## Searching crystals of space group C2/c that contain carbon for a given band gap

Here the question is which of 11 crystals of space group C2/c that contain carbon has a band gap of 2.9 eV, within 0.2 eV. To answer it, I calculate the band gap with PBEsol in Quantum ESPRESSO 7.5, one crystal at a time. From earlier calculations I already know the mean nearest-neighbour distance of each candidate:

```json
[
  {"candidate": "Mn5C2", "mean nearest-neighbour distance (Å)": 1.9491},
  {"candidate": "CO2", "mean nearest-neighbour distance (Å)": 1.3734},
  {"candidate": "SrC2", "mean nearest-neighbour distance (Å)": 1.7506},
  {"candidate": "Ti3CN2", "mean nearest-neighbour distance (Å)": 2.1046},
  {"candidate": "SrTe2C2N2", "mean nearest-neighbour distance (Å)": 1.6369},
  {"candidate": "MgC2", "mean nearest-neighbour distance (Å)": 1.5984},
  {"candidate": "SrSe2C2N2", "mean nearest-neighbour distance (Å)": 1.5654},
  {"candidate": "Li2CO3", "mean nearest-neighbour distance (Å)": 1.4895},
  {"candidate": "BaC2", "mean nearest-neighbour distance (Å)": 1.8175},
  {"candidate": "CaC2", "mean nearest-neighbour distance (Å)": 1.6859},
  {"candidate": "SrC2S2N2", "mean nearest-neighbour distance (Å)": 1.5196}
]
```

Within crystals of space group C2/c that contain carbon, the earlier data show that a larger mean nearest-neighbour distance usually means a smaller band gap. This guides which crystal I look at next.

I start with SrTe2C2N2, whose band gap comes out as 2.1 eV.

To bring the value up, I go to a crystal with a smaller mean nearest-neighbour distance: SrSe2C2N2 (1.5654 Å). It gives 3.2 eV.

A linear estimate based on the last two results points to a mean nearest-neighbour distance of about 1.5849 Å. With 1.5984 Å, MgC2 is the closest candidate left. It gives 2.8 eV.

This candidate is the one I wanted, found after three runs.